Picking a crystal with a set effective electron mass from crystals of four elements

Calculations with PBEsol, run in VASP 6.6.1, are made one candidate at a time to find which of 9 crystals of four elements reaches an effective electron mass of 0.242 mₑ, within 0.010 mₑ. Below, the band gap of each candidate is given as found in earlier calculations.

| candidate | structure | band gap (eV) |
|---|---|---|
| YAlInN3 | Imm2 | 1.367 |
| Y3Sc2In3O12 | R3 | 2.989 |
| SnPbOF2 | Pmmn | 1.988 |
| LuYGa2O6 | Imm2 | 3.691 |
| Mg2Ag2CS | P4mm | 0.353 |
| Ca2ZrPbO6 | P4/mmm | 0.886 |
| AlGa2BN4 | Cm | 2.822 |
| YAlGa4N6 | Cm | 2.125 |
| LiSbSeO | R3m | 1.269 |

Earlier results for crystals of four elements show that those with a larger band gap mostly have a larger effective electron mass. This guides the choice of candidates.

The search begins with LiSbSeO. Its effective electron mass is 0.375 mₑ. Too high. A smaller band gap should help, so Mg2Ag2CS (0.353 eV) comes next and yields 0.120 mₑ. A linear estimate from the last two results places the target near a band gap of 0.791 eV. The closest remaining candidate is Ca2ZrPbO6 (0.886 eV), which yields 0.238 mₑ. This crystal is the one that was looked for, and the search ends here.